Calculations with VASP 6.6.1 at the PBE level are applied to 13 crystals that contain oxygen, one at a time, to find a crystal whose volume per atom is 17.8 Å³ within 1.0 Å³.

The following table records the mean atomic mass, already known for every candidate.

| candidate | structure | mean atomic mass (u) |
|---|---|---|
| Cd2BiO2 | P-6m2 | 93.2 |
| Rb4O | I-43m | 71.6 |
| AgO | CsCl type | 61.9 |
| La2TaO2 | P4/mmm | 98.2 |
| HfTi3O8 | Cmmm | 37.5 |
| Ca5O | I4/mmm | 36.1 |
| Cd3TeO2 | P6/mmm | 82.8 |
| SiO2 | Cmc2_1 | 20.0 |
| CO2 | P4/nmm | 14.7 |
| InAgO2 | R-3m | 63.7 |
| GdO | zinc blende | 86.6 |
| CuO | C2/c | 39.8 |
| Mg5O | P-3m1 | 22.9 |

Earlier results for crystals that contain oxygen point to a common trend: where the mean atomic mass is higher, the volume per atom is mostly larger as well. This relation guided the choice of candidates.

1. The first candidate is GdO, whose volume per atom comes out as 19.6 Å³.
2. Too high a result leads next to Cd3TeO2, whose mean atomic mass of 82.8 u is lower, and the calculation gives 18.4 Å³.

This crystal is therefore the one that was sought, and the search ended there.